# Screening of crystals that contain zinc for a chosen minimum optical phonon frequency

The task was to identify, among 10 crystals that contain zinc, a crystal with a minimum optical phonon frequency of 87 cm⁻¹ ± 3 cm⁻¹. I calculated candidates one by one using CHGNet 0.3.0+D3(BJ) in the chgnet package.

For each candidate, the mean nearest-neighbour distance from earlier calculations is as follows.

```
candidate	mean nearest-neighbour distance (Å)
Zn2SeS (P3m1)	2.370
MgZnSeS (P3m1)	2.382
ZnCdSe2 (P3m1)	2.496
ZnHgSeS (P3m1)	2.424
ZnTe (P6_3mc)	2.636
CdZnS2 (P3m1)	2.374
ZnCdSeS (P3m1)	2.408
Zn2SeS (P-4m2)	2.365
ZnCdTe2 (P3m1)	2.686
ZnS (wurtzite)	2.332
```

Among crystals that contain zinc, earlier results indicate that a larger mean nearest-neighbour distance usually comes with a lower minimum optical phonon frequency. This tells me which candidate to try. I started with ZnHgSeS and obtained 32 cm⁻¹. The result is below the target. Next came ZnS, with a smaller mean nearest-neighbour distance of 2.332 Å, which gave 85 cm⁻¹. With this result inside the tolerance, I have found the crystal, after two runs.